The aim was to find the strain along [0001] under uniaxial stress at which the mean nearest-neighbour distance of ZnS (R3m) reached 2.3323 Å, within 0.0005 Å. This was answered with Stillinger-Weber calculations in LAMMPS. No runs were possible between or beyond the listed settings, which were -1, 0, +1 and +2 %.

The search began at 0 %, which gave 2.3408 Å. So far the value had been too high. It is known that stretching a crystal usually moves its atoms apart. On that basis −1 % was chosen next, and it gave 2.3323 Å. This was close enough to 2.3323 Å, and the search was closed after two runs.